The mean nearest-neighbour distance of crystals of space group Pmc2_1 that contain arsenic compared with a target value

Using PET-OMat-S in UPET, we calculate the mean nearest-neighbour distance of 14 crystals of space group Pmc2_1 that contain arsenic one by one until one reaches 2.527 Å, within 0.020 Å.

For all candidates the mean atomic mass is known beforehand. The table below gives it.

```
candidate,mean atomic mass (u)
AlInAs2,72.91
In2AsN,79.64
GaAlAs2,61.64
ZrAsP,65.71
GaInSbAs,95.31
Mn2AsP,53.94
GaInAsP,72.61
Ga2AsN,57.09
GaInAs2,83.60
AlGaAsN,46.41
In2SbAs,106.58
Al2AsP,39.96
In2AsP,83.88
Ru2AsP,77.01
```

For crystals of space group Pmc2_1 that contain arsenic, previous results suggest a simple guide: where the mean atomic mass is higher, the mean nearest-neighbour distance is mostly larger as well. The candidates are picked with this in mind.

First calculated is AlGaAsN, and the result is 2.089 Å. Because this is too low, we try In2AsP, which has a higher mean atomic mass (83.88 u), and obtain 2.607 Å. A straight line through the last two results puts the target at a mean atomic mass of about 78.09 u. Of the candidates left, Ru2AsP comes nearest (77.01 u), and it gives 2.338 Å. The last two points, on a straight line, reach the target at a mean atomic mass near 81.84 u. The nearest candidate still untried is GaInAs2 (83.60 u), which gives 2.539 Å. This is close enough to 2.527 Å, so this crystal is the answer to the search.